## Matching a required electronic permittivity within crystals of three elements

The task is to find, among 12 crystals of three elements, one whose electronic permittivity is 1.978 within 0.200. The electronic permittivity comes from PBE calculations in VASP 6.6.1, run for one candidate at a time. The table lists the minimum direct gap for each candidate, as obtained in earlier calculations.

```
candidate  structure  minimum direct gap (eV)
Li6HgO4     P4_2/nmc                      1.9
Ba2HfO4       I4/mmm                      3.6
TiSiO4           I-4                      4.2
CaMg2N2        P-3m1                      2.0
Na3BrCl2        Immm                      4.4
CsGaF4         I-4m2                      5.5
ScAlO3          R-3c                      3.9
Al2B3As5          C2                      1.6
Al3InN4        P-43m                      2.4
Cs2SnCl6       Fm-3m                      2.7
ScClO         P4/nmm                      4.2
Tl3SbO3          R3m                      1.8
```

The choice follows a trend seen in earlier results for crystals of three elements: those with a larger minimum direct gap mostly have a lower electronic permittivity. For Na3BrCl2, the first candidate, the result is 2.603. The result is above the target, so I moved to a crystal with a larger minimum direct gap, namely CsGaF4 at 5.5 eV. It gives 1.997. That is within the tolerance, so this crystal is the one being looked for.